At which pressure does the lattice parameter b of Al3Ga5As8 (Cm) reach 3.981 Å, within 0.007 Å? We answer this with a series of PET-OMat-S calculations in UPET 0.3.1. Only the settings 0, 2, 4 and 8 GPa were available for the calculations, and any answer must be drawn from them.

The first run, at 0 GPa, gives 4.055 Å. The value so far was too high. Because pressure usually shortens the lattice parameters, the next run used 2 GPa, which gave 4.014 Å. From the last two runs, a linear estimate puts the target at roughly 3.6 GPa. At 4 GPa, the closest setting available, the result is 3.979 Å. The value is therefore acceptable, and the search concludes after three runs in total.